This entry searches 10 films that contain boron for a density of states near the Fermi level of 0.27 states/eV per atom, allowing a deviation of 0.01 states/eV per atom. Each candidate is calculated separately with PBE in GPAW. Previous calculations have established the mean nearest-neighbour distance of all candidates. The values are collected in the table that follows.

```
candidate	crystal structure	film	mean nearest-neighbour distance (Å)
Ta7Mo2B6(100)	–	9 Å, Mo at the surface	2.16
ZrTaB2(10-10)	R-3m	4.8 Å	2.09
V2NiB3(001)	–	9 Å, Ni at the surface	1.95
Ta3B2(100)	P4/mbm	9.3 Å	2.17
W4BO(100)	I-4m2	6.5 Å	2.14
CrFeBP(100)	Pmn2_1	3.4 Å	2.06
Co2NiB3(100)	–	8 Å, Ni at the surface	1.93
Be2B(311)	antifluorite	11.0 Å	1.92
MoB4(110)	Immm	7.6 Å	1.83
VB(001)	Cmcm	8.9 Å	1.98
```

The choice follows a trend seen in earlier results for films that contain boron, in which a larger mean nearest-neighbour distance mostly goes with a higher density of states near the Fermi level. The first calculation concerns Ta7Mo2B6(100), and the result is 0.60 states/eV per atom. Since the value is too high, Co2NiB3(100) is calculated next, its mean nearest-neighbour distance (1.93 Å) being smaller. The result is 0.45 states/eV per atom. Being too high, this result points to a crystal with a smaller mean nearest-neighbour distance. The choice falls on MoB4(110) (1.83 Å), which yields 0.27 states/eV per atom. The search thus ends with this crystal, whose value matches the target of 0.27 states/eV per atom within the tolerance.